The question is at which share of Al replaced by Ga the lattice parameter c of AlAgSeO (R3m) reaches 26.237 Å, within 0.070 Å. Calculations with PBE+D3(BJ) in Quantum ESPRESSO answer it. Calculations can be performed at 0, 25, 50, 75 and 100 % and at no other setting.

A first run at 50 % gives 25.887 Å. The value is too low. A single run cannot show the direction. So a second run is made at 100 %, giving 25.052 Å. A straight line through the last two runs reaches the target at about 29 %. The nearest available setting is 25 %. It gives 26.199 Å. The tolerance is met. The search concludes with three runs in total.